Calculations with B3LYP in VASP 6.6.1 are used to identify which of 8 crystals of space group I-4 reaches a band gap of 3.136 eV, within 0.200 eV. The candidates are treated one at a time. The atomic positions and cell shapes come from a prior relaxation at the PBEsol level. The table below gives the known mean atomic mass of every candidate.

```
candidate   mean atomic mass (u)
BeSeO4                      25.3
BeTeO4                      33.4
BeSO4                       17.5
ZrSiGePbO8                  43.9
ZnGa2Te4                   102.2
ZnIn2Te4                   115.1
Ca2WMoO8                    40.7
Zr2SiGeO8                   34.3
```

Among crystals of space group I-4, previous calculations indicate that a higher mean atomic mass usually goes with a smaller band gap. This trend informs which candidate to examine next. For Zr2SiGeO8, the first crystal examined, the result is 6.236 eV. The result exceeds the target, and the search turns to a higher mean atomic mass. The choice is ZnGa2Te4, at 102.2 u, which yields 2.079 eV. The result falls short of the target, and the search turns to a lower mean atomic mass. The choice is ZrSiGePbO8, at 43.9 u, which yields 3.190 eV. This crystal is therefore the one sought, and the search ends here.